# A search of crystals that contain silicon for a given volume per atom

Out of 10 crystals that contain silicon, I looked for one with a volume per atom of 10.82 Å³, within 0.60 Å³. Each candidate was calculated in turn using PET-MAD-S 1.6 in UPET. Below is a table of the candidates with their mean atomic mass, which is already known.

| candidate | structure | mean atomic mass (u) |
|---|---|---|
| HfTiSi2 | Pmmm | 71 |
| Ge2SiN4 | I-42d | 33 |
| Na2PtSi2 | P-3m1 | 59 |
| SiGe5N8 | F-43m | 36 |
| ZrSi3 | I4/mmm | 44 |
| NiPdPt2Si4 | Pm | 83 |
| SiGe3Sn2 | Cm | 81 |
| LaPt2Si | R-3m | 139 |
| Pd2SiSn | Pmn2_1 | 90 |
| HfSiO4 | P2 | 45 |

Earlier results for crystals that contain silicon show that those with a higher mean atomic mass mostly have a larger volume per atom, and this was used to guide the choice of candidates.

1. First, Pd2SiSn was calculated, and the result is 17.09 Å³.
2. The value is above the target, so the next candidate has a lower mean atomic mass. This is Na2PtSi2 (59 u), which gives 28.84 Å³.
3. Na2PtSi2 gives a result further from the target, which goes against the rule of thumb and shows that the mean atomic mass is not all that counts. The search continues below. Since the result is too high, I moved to Ge2SiN4, whose mean atomic mass is lower at 33 u, and this gives 10.62 Å³.

Since this is within the tolerance, the search ended here with the crystal that was being looked for, having needed three runs.